# Selection of a crystal by shear modulus from crystals that contain cadmium

Which of 11 crystals that contain cadmium has a shear modulus of 16.14 GPa, within 0.60 GPa? We calculated the shear modulus with MACE-MPA-0 in MACE, one candidate at a time. For each candidate, the formation energy is already available from earlier calculations and is given in the table below.

```
candidate        structure  formation energy (eV/atom)
Mg4CdO5               I4/m                       -2.44
In2CdGeSb4           I-42m                       -0.04
MgZnCd2Te2Se2           P1                       -0.69
CdGeAs2              I-42d                       -0.10
Mg2ZnCdO4             Amm2                       -2.02
MnCd3S4               Pmm2                       -0.64
LiGa2Cd               P2/m                       -0.13
MgCd4Te5              Imm2                       -0.57
CdS            zinc blende                       -0.65
Zn3CdSe2S2            Cmm2                       -0.72
MgCd3Se2S2            P3m1                       -0.79
```

The choice of candidates was guided by earlier results for crystals that contain cadmium, in which a higher formation energy mostly goes with a lower shear modulus. The search started with CdGeAs2, whose shear modulus comes out as 19.15 GPa. To lower the result, we selected a crystal with a higher formation energy: In2CdGeSb4, at -0.04 eV/atom. Its calculation yields 16.09 GPa. The result lies within the tolerance, and this crystal is therefore the one sought.